The volume per atom of Hf4Ni7Ge6 (Im-3m) depends on the share of Hf replaced by Zr, and SevenNet-l3i5 runs in SevenNet 0.13.0 are used to find where it reaches 14.37 Å³, within 0.01 Å³. Only the settings 0, 25, 50, 75 and 100 % are supported for runs.

The first run, at 25 %, gives 14.19 Å³. The result lies below the target. To find the direction, a second run at 75 % is needed, and it gives 14.31 Å³. A straight line through the last two runs reaches the target at about 100 %. The nearest available setting is 100 %, which gives 14.37 Å³. The target of 14.37 Å³ is met within the tolerance after three runs.